In this protocol the minimum direct gap of 10 crystals that contain arsenic is calculated one crystal after the other with AM05 in VASP 6.6.1 until one of them reaches 0.442 eV within 0.100 eV. All calculations start from crystal structures that had been relaxed beforehand with PBE.

The candidates are listed below together with their mean atomic mass, which is known beforehand.

| candidate | structure | mean atomic mass (u) |
|---|---|---|
| Mg2As2O7 | C2/m | 28.2 |
| GaBAs2 | R3m | 57.6 |
| Al2GaAs2P | Cm | 50.8 |
| Ag3AsSe3 | R3c | 90.8 |
| YZnAsO | P4/nmm | 61.3 |
| Al4GaAs5 | Imm2 | 55.2 |
| Al2In5As3P4 | R3m | 69.8 |
| LiBeAs | P4/nmm | 30.3 |
| Al3As2P | P3m1 | 43.6 |
| BAs | zinc blende | 42.9 |

In earlier results for crystals that contain arsenic, those with a higher mean atomic mass have mostly shown a smaller minimum direct gap, and the selection of candidates relies on this.

As the first candidate we take Al2GaAs2P. Its minimum direct gap comes out at 1.583 eV. The result is above the target, so we continue with Al2In5As3P4, a candidate with a higher mean atomic mass (69.8 u), and obtain 0.262 eV. By a straight line through the last two results, the target lies near a mean atomic mass of 67.2 u. YZnAsO comes closest among the rest (61.3 u) and gives 1.159 eV. With the target set at 0.442 eV, the computed values and the rule behind the search indicate that the crystal sought should have a mean atomic mass somewhere between 61.3 u and 69.8 u. None of the untried candidates lies in that range, so the search ends after three runs. The result that came nearest was 0.262 eV, obtained for Al2In5As3P4.